Calculations with WC in SIESTA are used to find the pressure at which the maximum atomic spin moment of FeNi3 (R-3m) comes to 2.468 μB, within 0.008 μB. All structures used here had first been relaxed with PBEsol. For this question the available settings are 0, 3, 6, 9 and 12 GPa. No other values can be computed.

A first run is made at 0 GPa. It gives 2.507 μB.

The search began at the edge of the available settings, where the result came out too high. This leaves one direction open, and the run with 3 GPa gives 2.463 μB.

Since this falls within the tolerance, the search is complete after two runs.

By interpolation between the runs, the setting for exactly 2.468 μB is about 2.66 GPa.